## Search over strain along [0001] under uniaxial stress for a wanted minimum direct gap of YAl3O6 (R3)

What strain along [0001] under uniaxial stress brings the minimum direct gap of YAl3O6 (R3) to 6.06 eV, within 0.01 eV? This was settled by calculations with r2SCAN, using VASP. Only 0, +0.8, +1.6 and +2.4 % are available as settings for these runs.

A value of 5.95 eV was obtained from the first run, at +0.8 %. Too low a value was obtained, and one run does not show which way to go. A second run at +2.4 % gave 6.06 eV. With this result the target of 6.06 eV is reached within the tolerance, and the search was ended after two runs.